## Exercise: screening single layers for a target electron affinity

Problem: which of 12 single layers has an electron affinity of 3.56 eV, within 0.10 eV? We calculate the electron affinity one candidate at a time, with PBEsol in the unnamed code. Earlier calculations provide one number per candidate, the band gap. The table shows them.

```json
[
  {"candidate": "Hf4TeSe3S4", "band gap (eV)": 0.31},
  {"candidate": "AlGaIn2Se4", "band gap (eV)": 1.51},
  {"candidate": "PbSO3", "band gap (eV)": 3.73},
  {"candidate": "Sc2Sb4Te9", "band gap (eV)": 0.74},
  {"candidate": "CdPb2Br6", "band gap (eV)": 2.93},
  {"candidate": "InTe", "band gap (eV)": 1.62},
  {"candidate": "MnSb2F12", "band gap (eV)": 1.72},
  {"candidate": "MgH2O2", "band gap (eV)": 3.35},
  {"candidate": "W3MoTe8", "band gap (eV)": 1.19},
  {"candidate": "MgCdBr4", "band gap (eV)": 3.45},
  {"candidate": "CrIO", "band gap (eV)": 0.18},
  {"candidate": "AlN", "band gap (eV)": 2.98}
]
```

Earlier results give us a guide for single layers. In them, the band gap and the electron affinity mostly move in opposite directions. So a larger band gap points to a smaller electron affinity.

The first candidate is CrIO. Its electron affinity comes out as 4.38 eV.

The last result lies above the target. We pick W3MoTe8, since its band gap of 1.19 eV is larger. Its result is 3.60 eV.

This is within the tolerance. So this crystal is the one we were looking for.